## Crystals that contain lanthanum with a prescribed maximum zone-centre phonon frequency without LO shift

Problem: which of 14 crystals that contain lanthanum has a maximum zone-centre phonon frequency without LO shift of 808.03 cm⁻¹, within 20.00 cm⁻¹? The maximum zone-centre phonon frequency without LO shift is calculated with MACE-MPA-0 in MACE, one candidate at a time. The table gives the mean nearest-neighbour distance of the candidates, taken from earlier calculations.

<table>
<tr><th>candidate</th><th>structure</th><th>mean nearest-neighbour distance (Å)</th></tr>
<tr><td>LaAgTeS</td><td>P2_1/c</td><td>2.69</td></tr>
<tr><td>LaHfAlPbO6</td><td>F-43m</td><td>2.11</td></tr>
<tr><td>LaTiAlGeO6</td><td>F-43m</td><td>2.06</td></tr>
<tr><td>CaLiLaHf3O9</td><td>P3m1</td><td>2.08</td></tr>
<tr><td>LaCd2SbO6</td><td>R-3</td><td>2.11</td></tr>
<tr><td>CaLaTiFeO6</td><td>F-43m</td><td>2.11</td></tr>
<tr><td>La2TiCoS6</td><td>P4/mmm</td><td>2.46</td></tr>
<tr><td>Na2LaNdO4</td><td>I-4m2</td><td>2.42</td></tr>
<tr><td>NaLaPb2O6</td><td>P4/mmm</td><td>2.29</td></tr>
<tr><td>Ba3LaTaAl3O12</td><td>Amm2</td><td>2.11</td></tr>
<tr><td>La3Pd3As4</td><td>I-43d</td><td>2.77</td></tr>
<tr><td>KLaZr2O6</td><td>Amm2</td><td>2.20</td></tr>
<tr><td>KLaRu2Se6</td><td>P4/mmm</td><td>2.64</td></tr>
<tr><td>Sr2LaTiO6</td><td>Fm-3m</td><td>2.20</td></tr>
</table>

For crystals that contain lanthanum, earlier results indicate that the maximum zone-centre phonon frequency without LO shift is mostly lower where the mean nearest-neighbour distance is larger. The choice of candidates follows this trend. For LaAgTeS, the first candidate, the calculated maximum zone-centre phonon frequency without LO shift is 237.06 cm⁻¹. To raise the result, CaLiLaHf3O9 is taken next, with a smaller mean nearest-neighbour distance of 2.08 Å. It gives 825.10 cm⁻¹. The result is within the tolerance, so this is the crystal that was looked for.